The aim is the biaxial strain in the (001) plane at which HfTiPb2O6 (Fm-3m) has a mean nearest-neighbour distance of 2.191 Å (tolerance 0.001 Å). Runs were done with PBE+U in SIESTA 5.4.2. Only 0, +0.75, +1.5 and +2.25 % can be run, and nothing in between.

Starting at +0.75 % gives 2.185 Å.
The value so far is too low. Since stretching a crystal usually moves its atoms apart, the next setting to try is +1.5 %, which gives 2.188 Å.
A straight-line estimate through the last two runs gives about +2.25 %. Running the nearest setting, +2.25 %, yields 2.191 Å.
The target was 2.191 Å, and this result is within the tolerance, which ends the search.